The question addressed is which biaxial strain in the (100) plane brings the minimum direct gap of PtS (P4_2/mmc) to 0.441 eV, within 0.020 eV. Answers are obtained from PBE calculations carried out in GPAW. Structural relaxation was carried out beforehand with a different method, PBEsol. Calculations are available only at the following settings: 0, +0.5, +1 and +1.5 %.

The search begins at 0 %, where the result is 0.481 eV. The first run used the extreme setting, and the value it gave is too high. Only settings on one side of the range remain, so +1 % is tried next. It gives 0.324 eV. The results at 0 % and +1 % enclose the target. The intermediate setting +0.5 % is therefore tried, with the result 0.403 eV. The adjacent settings 0 % and +0.5 % enclose the target of 0.441 eV between their results, and no further setting lies between them. Neither result is within the tolerance. The closest result is that of +0.5 %, 0.403 eV, and a straight line between the two reaches the target near +0.26 %.